Here the aim is to find, among 9 crystals that contain scandium, one with a longitudinal speed of sound of 4.80 km/s, within 0.20 km/s. The calculations use PBEsol in VASP 6.6.1 and cover one candidate at a time.

The table below lists the mean nearest-neighbour distance of each candidate. These values come from earlier calculations.

```json
[
  {"candidate": "Sc3Al3InN7", "structure": "I4mm", "mean nearest-neighbour distance (Å)": 2.0462},
  {"candidate": "ScAuTeS", "structure": "Pmm2", "mean nearest-neighbour distance (Å)": 2.5408},
  {"candidate": "ScSb", "structure": "rock salt", "mean nearest-neighbour distance (Å)": 2.9044},
  {"candidate": "ScAl2InN4", "structure": "P4mm", "mean nearest-neighbour distance (Å)": 2.0146},
  {"candidate": "Sc4SbAs3", "structure": "Pm-3m", "mean nearest-neighbour distance (Å)": 2.7630},
  {"candidate": "Sc2Fe", "structure": "I4/mcm", "mean nearest-neighbour distance (Å)": 2.6681},
  {"candidate": "Sc2CuAg", "structure": "P4/mmm", "mean nearest-neighbour distance (Å)": 2.8632},
  {"candidate": "ScCu2IN2", "structure": "P-6m2", "mean nearest-neighbour distance (Å)": 2.1530},
  {"candidate": "Sc2ZrB6", "structure": "R-3m", "mean nearest-neighbour distance (Å)": 2.0439}
]
```

Earlier results for crystals that contain scandium show that those with a larger mean nearest-neighbour distance mostly have a lower longitudinal speed of sound. This guides the choice.

First, Sc2ZrB6 is calculated. The result is 10.57 km/s. The result is too high. The next candidate is ScSb, with a larger mean nearest-neighbour distance of 2.9044 Å. It gives 4.64 km/s. This crystal fits. Two runs were made in all.